**Searching for a wanted quasiparticle mass enhancement across crystals of space group P6/mmm**

Which of these 9 crystals of space group P6/mmm has a quasiparticle mass enhancement of 1.5, to within 0.1? To find out, we calculate the quasiparticle mass enhancement for one candidate at a time, using PBEsol+DMFT in w2dynamics. The atomic positions and cell shapes come from an earlier relaxation with PBEsol. The DMFT results are for the paramagnetic state at 600 K. Before we begin, it helps to look at the maximum lasting d-shell moment of each candidate. The values come from earlier calculations and are shown below.

```json
[
  {"candidate": "GaCo3Ge2", "max. lasting moment of a d shell (μB)": 0.265},
  {"candidate": "Fe3Ge2Pb", "max. lasting moment of a d shell (μB)": 1.015},
  {"candidate": "FeGe", "max. lasting moment of a d shell (μB)": 1.029},
  {"candidate": "CrB2", "max. lasting moment of a d shell (μB)": 0.824},
  {"candidate": "FeSn", "max. lasting moment of a d shell (μB)": 1.365},
  {"candidate": "Mn3ZnGe2", "max. lasting moment of a d shell (μB)": 1.784},
  {"candidate": "FeSi", "max. lasting moment of a d shell (μB)": 0.792},
  {"candidate": "FePb", "max. lasting moment of a d shell (μB)": 1.806},
  {"candidate": "RuSn", "max. lasting moment of a d shell (μB)": 0.367}
]
```

When we choose among the candidates, a pattern from earlier results helps. In crystals of space group P6/mmm, those with a larger maximum lasting d-shell moment mostly also have a larger quasiparticle mass enhancement.

The first candidate is CrB2. Its quasiparticle mass enhancement comes out as 2.0. The result is above the target. Moving to a smaller maximum lasting d-shell moment leads to FeSi, whose maximum lasting d-shell moment is 0.792 μB. The calculation gives 2.1. The result for FeSi moved away from the target, against the rule of thumb. So the maximum lasting d-shell moment is not all that matters here. We continue the search. Since the value exceeds the target, the next candidate should have a smaller maximum lasting d-shell moment. The calculation for RuSn, whose maximum lasting d-shell moment is 0.367 μB, gives 1.4. That is within the tolerance, which means we have found the crystal we wanted.